Among 12 crystals that contain beryllium, we seek a band gap of 9.325 eV, allowing a deviation of 0.200 eV. Calculations with HSE06 in the unnamed plane-wave code proceed one candidate at a time.

For each candidate, the formation energy is already known from previous calculations. The table collects these values.

| candidate | structure | formation energy (eV/atom) |
|---|---|---|
| MgBePb2As4 | I-4 | -0.1478 |
| BeO | P4_2/mnm | -2.8550 |
| Mg3BeC2 | Pn-3m | 0.3335 |
| BeCu3O4 | P-43m | -0.8214 |
| BeCu3Te4 | P-43m | -0.1462 |
| Zn4BeTe2Se3 | Imm2 | -0.7273 |
| BeAg2SnS4 | I-4 | -0.5449 |
| Zn3Be3TeSe5 | Cm | -0.7671 |
| Zn3Be2SeS4 | I-4m2 | -0.9859 |
| BeCu3S4 | P-43m | -0.3510 |
| MgBeSi2As4 | I-4 | -0.3093 |
| Be2GeSnAs4 | I-4 | -0.2509 |

The choice of the next candidate follows a trend seen in earlier results for crystals that contain beryllium: a higher formation energy mostly comes with a smaller band gap.

The search starts with Mg3BeC2. Its band gap is 1.394 eV. The value lies below the target. We therefore choose BeO, with a lower formation energy of -2.8550 eV/atom, and obtain 9.188 eV. With this crystal the search reaches its goal. It takes two runs in all.